Goal: find the pressure that gives AlGaIn6N8 (Pm) a mean nearest-neighbour distance of 2.075 Å, to within 0.003 Å. Each run is a PBE calculation in SIESTA. Calculations exist for 0, 3, 6, 9 and 12 GPa and for no other settings.

The first run, at 6 GPa, gives 2.062 Å. The current value is too low, and pressure usually brings the atoms closer together. We therefore try 3 GPa and get 2.075 Å. The result meets the tolerance. We stop here.